### Selecting among crystals of space group R3m that contain sulfur by elastic constant C12

Which of 13 crystals of space group R3m that contain sulfur has an elastic constant C12 of 54.7 GPa, within 2.0 GPa? The candidates were calculated one at a time with PBE+D3(BJ) in VASP to answer this. Earlier calculations give the formation energy of every candidate, and these values are collected in the following table.

| candidate | formation energy (eV/atom) |
|---|---|
| MoSeS | -0.8395 |
| Al2SeS | -0.7765 |
| CdSnS2 | -0.3925 |
| NbS2 | -1.1655 |
| Ga2SeS | -0.6291 |
| TaS2 | -1.1678 |
| In2SeS | -0.5254 |
| CeZrS2O2 | -2.5427 |
| NbSeS | -1.0141 |
| WSeS | -0.7448 |
| Mo2TeSe2S | -0.6211 |
| WS2 | -0.9467 |
| HfTeS | -1.0821 |

For crystals of space group R3m that contain sulfur, previous results indicate that the elastic constant C12 is mostly lower when the formation energy is higher, and the search made use of this.

The first calculation, for CdSnS2, gives an elastic constant C12 of 24.8 GPa. The value is too low, which points to a crystal with a lower formation energy, and TaS2, whose formation energy is -1.1678 eV/atom, yields 66.9 GPa. A linear estimate from the two latest results places the target near a formation energy of -0.9431 eV/atom, so WS2, whose formation energy of -0.9467 eV/atom is the closest among those remaining, is next. It gives 55.0 GPa. This crystal meets the target within the tolerance and ends the search.